Which of 8 crystals with the fcc structure has a Debye temperature of 198 K, within 10 K? The Debye temperature is calculated with RPBE in GPAW, one candidate at a time. Known values of the mean nearest-neighbour distance, from previous calculations, for all candidates:

```
candidate  mean nearest-neighbour distance (Å)
Ru                                        2.70
Ir                                        2.74
Al                                        2.88
Ni                                        2.51
Pt                                        2.82
Ag                                        2.97
Cu                                        2.61
Ti                                        2.93
```

The choice of the next candidate follows a trend from earlier results for crystals with the fcc structure: where the mean nearest-neighbour distance is larger, the Debye temperature is mostly lower.

The search starts with Ni, which gives 477 K.

The result exceeds the target. Next comes Al, whose mean nearest-neighbour distance is larger at 2.88 Å. Result: 446 K.

Since the value is above the target, the search moves to a larger mean nearest-neighbour distance. Ag, at 2.97 Å, yields 197 K.

With this result inside the tolerance, the crystal is identified and the search is complete after three runs.